Finding the strain along [110] under uniaxial stress at which Sr2TiSnO6 (I4/m) reaches a target volume per atom

The aim here is to find the strain along [110] under uniaxial stress at which the volume per atom of Sr2TiSnO6 (I4/m) equals 13.179 Å³ to within 0.010 Å³. The calculations use SevenNet-0 as implemented in SevenNet. Calculations are available only at 0, +1, +2 and +3 %.

The first run, at 0 %, gives 12.980 Å³. So far the value is too low. It is known that stretching a crystal usually gives it more volume. The next run accordingly used +2 % and obtained 13.117 Å³. From a linear estimate through the last two points, the target lies at about +2.9 %. The next run therefore uses +3 % and gives 13.186 Å³. This lies within the tolerance, and the search ends after three runs.